### Finding the biaxial strain in the (0001) plane that gives WMo7N8 (P3m1) the wanted density of states near the Fermi level

The goal is a density of states near the Fermi level of 0.402 states/eV per atom for WMo7N8 (P3m1), within 0.005 states/eV per atom. We vary the biaxial strain in the (0001) plane and calculate each setting with PBE in CP2K. Only -4.5, -3, -1.5 and 0 % are available as settings for the runs.

We start at -1.5 % and get 0.421 states/eV per atom. This is too high, and one run does not show which way to go, so we try -3 % next. It gives 0.451 states/eV per atom. From the last two runs, a linear estimate gives about -0.6 %. The nearest setting we can use is 0 %, and it gives 0.402 states/eV per atom. That is close enough to the target of 0.402 states/eV per atom, and the search ends.